Tuning the lattice parameter a of Be (hcp) by pressure

Calculations with MACE-MPA-0, performed in MACE, are used to determine the pressure at which the lattice parameter a of Be (hcp) equals 2.211 Å to within 0.002 Å. Calculations are available only at the following settings: 0, 2.5, 5 and 10 GPa.

A first calculation is made at 5 GPa and returns 2.230 Å. So far the value is too high. It is known that pressure usually shortens the lattice parameters. The search therefore moves to 10 GPa, and the result is 2.210 Å. The result at 10 GPa, 2.210 Å, is sufficiently close to 2.211 Å. In total, two runs were needed.